Exercise: screening crystals of two elements for a chosen maximum zone-centre phonon frequency without LO shift

Using PET-OMAD-S in UPET 0.3.1, I calculate the maximum zone-centre phonon frequency without LO shift of 12 crystals of two elements one by one until one comes to 273 cm⁻¹, within 10 cm⁻¹.

Before starting, I list the mean nearest-neighbour distance of the candidates, which earlier calculations have already provided.

| candidate | structure | mean nearest-neighbour distance (Å) |
|---|---|---|
| Ti3Ta2 | P3m1 | 2.875 |
| TaW7 | Pm-3 | 2.599 |
| ScAs | rock salt | 2.706 |
| Rb2Se | antifluorite | 3.443 |
| ScF3 | Fm-3m | 2.280 |
| Cd3Pd | Cu3Au type | 2.944 |
| CuBr | zinc blende | 2.419 |
| CuMo3 | Cu3Au type | 2.723 |
| SiSn | P6_3/mmc | 2.471 |
| VMo3 | Cmmm | 2.624 |
| LuSe | rock salt | 2.803 |
| NbO2 | rutile | 2.008 |

Among crystals of two elements, earlier results show that a larger mean nearest-neighbour distance mostly comes with a lower maximum zone-centre phonon frequency without LO shift. So I use the mean nearest-neighbour distance to decide which candidate to try.

Starting with LuSe, I find 145 cm⁻¹.

I need a higher value, so I go to a crystal with a smaller mean nearest-neighbour distance. For SiSn, with 2.471 Å, I get 434 cm⁻¹.

By a straight line through the two latest results, the target should lie at a mean nearest-neighbour distance near 2.656 Å. The remaining crystal closest to this is VMo3 (2.624 Å). Its result is 273 cm⁻¹.

This is the crystal I was looking for, so the search ends after three runs.